### Which of the crystals of space group R3m has the wanted minimum optical phonon frequency?

Which of 9 crystals of space group R3m has a minimum optical phonon frequency of 56.15 cm⁻¹, within 5.00 cm⁻¹? We calculate the minimum optical phonon frequency with PBE+D3(BJ) in GPAW, one candidate at a time. The following table collects the volume per atom of the candidates, as obtained in earlier calculations.

```
candidate  volume per atom (Å³)
SiPbP2                    25.45
BiSbTe2Se                 30.46
MoAsBr                    19.75
MoTeS                     20.04
ZnSiN2                    10.53
ZnCdAsI                   30.48
GaTe                      29.79
Al2TeSe                   27.37
VBiC2                     16.45
```

We can use a trend from earlier results for crystals of space group R3m: those with a larger volume per atom mostly show a lower minimum optical phonon frequency.

The search begins with ZnCdAsI, for which the minimum optical phonon frequency is 36.02 cm⁻¹. This is too low, so we move to a crystal with a smaller volume per atom: Al2TeSe, with 27.37 Å³. It gives 54.23 cm⁻¹. That is within the tolerance, so the search ends with this crystal.